We searched 12 crystals of two elements for a density of 4.38 g/cm³ within 0.40 g/cm³, calculating one candidate at a time with PBE in the unnamed code. Listed below is the mean atomic mass of each candidate, already known:

```
candidate   structure  mean atomic mass (u)
AlN            P6_3mc                 20.49
Si3B2          P4/mbm                 21.18
Al3H2           P-62m                 16.59
Ga2P             Pnnm                 56.81
Be2Se3          P-4m2                 50.99
GaN             Pm-3n                 41.87
AlH3             R-3c                  7.50
SiO2           P4_122                 20.03
Ti2B3           Pm-3m                 25.63
ReP         NiAs type                108.59
PtIr4           P-3m1                192.79
Ba3Mo      Cu3Au type                126.98
```

The choice is guided by earlier results for crystals of two elements: where the mean atomic mass is higher, the density is mostly higher.

Starting with PtIr4, the density comes out as 21.70 g/cm³.

Above the target, hence Si3B2 next, whose mean atomic mass of 21.18 u is lower. Result: 3.06 g/cm³.

From a straight line through the last two points, the mean atomic mass should be near 33.33 u. We choose Ti2B3, with 25.63 u, and obtain 3.46 g/cm³.

Since the value is too low, we pick Be2Se3 with its higher mean atomic mass (50.99 u) and obtain 4.12 g/cm³.

The result is within tolerance, so this is the crystal sought, and the search ends after four runs.